Our goal is an electron affinity of 4.431 eV, within 0.040 eV, among 11 films that contain cadmium. We run r2SCAN in VASP on one candidate at a time. We did not relax the structures with the same method. They had already been relaxed with PBEsol. From earlier calculations we already know the band gap of every candidate. The values are collected here:

```
candidate         crystal structure                     film  band gap (eV)
MgCd2Se3(100)                 I-4m2                   10.7 Å            2.1
ZnCdHgSe3(11-20)               P3m1                   10.5 Å            1.4
MgCdTeS(11-20)                  R3m                    8.6 Å            2.3
ZnCd4Se2S3(100)                Imm2                    4.1 Å            2.6
Cd2PCl(11-20)                  P3m1                    8.6 Å            1.2
CdHg2Te2S(010)                    –   14 Å, S at the surface            0.4
Zn2CdHgS4(010)                   Cm                    5.9 Å            2.4
CdCu2GeSe4(100)               I-42m                    5.7 Å            1.0
CdGeP2(110)                   I-42d                    4.0 Å            1.5
Cd3HgGe4N8(010)                   –  14 Å, Hg at the surface            1.3
MgCdSe2(110)                  I-42d                   10.6 Å            2.5
```

Among films that contain cadmium, a larger band gap mostly goes with a smaller electron affinity, according to earlier results. That helps us decide which candidate to try.

The first candidate is Cd3HgGe4N8(010), and its electron affinity comes out as 4.760 eV.

Too high. We pick MgCd2Se3(100), whose band gap is larger at 2.1 eV, and obtain 4.001 eV.

Drawing a straight line through the last two points, we expect the target near a band gap of 1.6 eV. We pick CdGeP2(110) (1.5 eV), the nearest remaining, and get 4.380 eV.

A straight line through the last two results puts the target at a band gap of about 1.4 eV. Among the remaining candidates, ZnCdHgSe3(11-20) comes nearest (1.4 eV), and it gives 4.421 eV.

With this result, the crystal we were after has been found.